We look for a crystal with an effective electron mass of 0.381 mₑ, give or take 0.010 mₑ, among 8 crystals that contain antimony. Each candidate is calculated in turn with LDA in SIESTA. Earlier calculations provide the minimum direct gap of every candidate, as summarized in the following table.

| candidate | minimum direct gap (eV) |
|---|---|
| GeSb2O6 (P-31m) | 1.69 |
| CaSb2O6 (P-31m) | 2.59 |
| AlGa2SbAs2 (I-4m2) | 0.34 |
| SrSb2O6 (P-31m) | 2.88 |
| Al5Ga2Sb2As5 (R3m) | 0.55 |
| BaSb2O6 (P-31m) | 2.95 |
| InSb2BrO4 (P4/mmm) | 1.50 |
| Al4GaSb5 (Imm2) | 1.20 |

In crystals that contain antimony, as earlier results show, the effective electron mass is mostly larger when the minimum direct gap is larger. This served as our guide in the search. The search begins with Al4GaSb5. Its effective electron mass is 0.161 mₑ. Too low, so we move to a larger minimum direct gap. The candidate CaSb2O6 has 2.59 eV and gives 0.374 mₑ. This crystal is the one the search was after. Finding it took two runs in total.